Target: a transverse speed of sound of 3.12 km/s, within 0.07 km/s, among 12 crystals that contain sulfur. Candidates are computed one by one using r2SCAN in GPAW 26.7.0.

The volume per atom of each candidate is known from earlier calculations and listed below.

| candidate | volume per atom (Å³) |
|---|---|
| Na2HgSnSe3S (Cm) | 27.38 |
| Zn2InCuS4 (I-42m) | 20.33 |
| Cd2SeS (R3m) | 26.98 |
| ZnIn2S4 (P-42m) | 23.96 |
| ZnCd3Te2SeS (Pm) | 29.20 |
| AlInS3 (R3c) | 19.56 |
| Li2S (Pnma) | 14.54 |
| GaAgHg2Se2S2 (Fmm2) | 25.55 |
| ZnBeGaCuS4 (I-4) | 17.77 |
| CsLiS (P6_3/mmc) | 27.94 |
| AlGaIn2S6 (R3) | 19.87 |
| GaCuS2 (I-42d) | 18.80 |

Among crystals that contain sulfur, a larger volume per atom has mostly gone with a lower transverse speed of sound in earlier results. The choice follows this.

The first candidate is Na2HgSnSe3S, with a transverse speed of sound of 1.16 km/s.

Too low. Next is Li2S, with the smaller volume per atom of 14.54 Å³, giving 3.73 km/s.

By a straight line through the last two results, the target lies at a volume per atom of about 17.59 Å³. The closest remaining crystal, ZnBeGaCuS4 (17.77 Å³), gives 3.34 km/s.

A straight line through the last two results puts the target at a volume per atom of about 19.59 Å³. Closest among those left is AlInS3 (19.56 Å³), which gives 3.17 km/s.

The target, 3.12 km/s, is met within tolerance, so the search ends with this crystal after four runs.